This section looks at the minimum optical phonon frequency of FeNi (P4/mmm). We look for the strain along [001] under uniaxial stress where it equals 195 cm⁻¹, within 1 cm⁻¹. All runs use PBE in VASP. The runs are limited to -1.5, -0.75, 0, +0.75 and +1.5 %.

We begin with a run at +0.75 %. It gives 198 cm⁻¹.

This is above the target. We cannot yet tell which way to move. A second run at -0.75 % gives 204 cm⁻¹.

From the last two runs, a straight line puts the target near +1.50 %. We use +1.5 %, which is nearest. This gives 195 cm⁻¹.

This is within the tolerance of the target, so the search ends.